Tuning the density of CuAu2Sn3 (P6_3/mcm) by biaxial strain in the (0001) plane

Search over biaxial strain in the (0001) plane for CuAu2Sn3 (P6_3/mcm). Target density: 10.17 g/cm³ within 0.02 g/cm³. Each run is a PET-MAD-S 1.6 calculation in UPET 0.3.1. The choice is limited to 0, +1, +2 and +3 %. Runs at other settings are not possible.

Starting point: 0 %. Result: 10.44 g/cm³. Stretching a crystal usually lowers its density. The value so far is too high. So +1 % is tried next. It gives 10.31 g/cm³. By a straight line through the last two results, the target lies near +2.1 %. +2 % is the closest setting available. It yields 10.18 g/cm³. +2 % gives 10.18 g/cm³, which meets the target. Three runs were needed.